## Picking a crystal by its electron affinity among single layers

So we have 10 single layers to pick from. Target electron affinity: 5.5 eV, tolerance 0.1 eV. Calculations are LDA in ABINIT 10.8.3, one crystal at a time. One thing to know: the crystal structures came from an earlier relaxation with r2SCAN+D3(BJ).

The table below shows the band gap for each candidate. We have these from earlier calculations.

| candidate | band gap (eV) |
|---|---|
| PbI2 | 2.39 |
| WSeS | 1.69 |
| Mg2H2O3 | 2.73 |
| SiS2 | 1.53 |
| GaSe | 1.89 |
| ZrS2 | 1.09 |
| W3MoS8 | 1.76 |
| MgCl2 | 5.88 |
| SnS2 | 1.44 |
| InSe | 1.44 |

Earlier results for single layers show a pattern. Those with a larger band gap mostly have a smaller electron affinity. We use that to pick the next candidate.

1. Start with SiS2. It comes out at 4.2 eV.
2. That's below the target. We go for a smaller band gap: ZrS2, with 1.09 eV. Result: 5.5 eV.

Good. This is the crystal we wanted.